Locating the biaxial strain in the (010) plane at which Si2N2O (Cmc2_1) reached the desired maximum zone-centre phonon frequency without LO shift

In this section, the biaxial strain in the (010) plane was sought at which the maximum zone-centre phonon frequency without LO shift of Si2N2O (Cmc2_1) reached 1018.5 cm⁻¹ to within 3.0 cm⁻¹. The runs were made with PBEsol in VASP 6.6.1. No settings other than 0, +1.2, +2.4 and +3.6 % could be used for the runs.

Starting at 0 %, the calculation gave 1059.3 cm⁻¹. The first run used the extreme setting at one end of the available range, and its value was already too high. Only settings on one side of it could therefore bring the value down, and the next run used +2.4 %, which gave 1016.6 cm⁻¹. This result met the target of 1018.5 cm⁻¹ within the tolerance, which ended the search after two runs.